## Screening crystals of space group I-42m by formation energy

Among 13 crystals of space group I-42m, we look for one with a formation energy of -0.453 eV/atom ± 0.100 eV/atom. Candidates are calculated one by one with PBEsol in GPAW.

From earlier calculations, the candidates have the following volumes per atom:

| candidate | volume per atom (Å³) |
|---|---|
| CdCu2SnSe4 | 24.052 |
| BaTiAl2O6 | 10.560 |
| NaMg2AlSe4 | 26.154 |
| KLaTi2O6 | 11.756 |
| In2CdGeBi4 | 35.794 |
| HfZnCu2S4 | 19.332 |
| In2CdGeAs4 | 26.503 |
| Al3InSb4 | 30.262 |
| MgZn3Te4 | 29.118 |
| In2CdGeSb4 | 32.500 |
| KYSi2O6 | 9.400 |
| LiAg2PS4 | 20.664 |
| Cu2HgPbS4 | 21.762 |

In earlier results for crystals of space group I-42m, volumes per atom and formation energies mostly rise together. A larger volume per atom thus suggests a higher formation energy.

The search starts with In2CdGeAs4, which gives -0.126 eV/atom. Since the value is too high, the next candidate has a smaller volume per atom: CdCu2SnSe4, with 24.052 Å³. Result: -0.342 eV/atom. By a straight line through the last two points, the target lies near a volume per atom of 22.792 Å³. Cu2HgPbS4, with 21.762 Å³, comes closest and gives -0.248 eV/atom. Against the rule of thumb, the result for Cu2HgPbS4 lies further from the target. Volume per atom alone does not decide the outcome, and the search goes on. Since the value is too high, the next candidate has a smaller volume per atom: LiAg2PS4, with 20.664 Å³. Result: -0.443 eV/atom. This is the crystal sought, and the search stops here after four runs.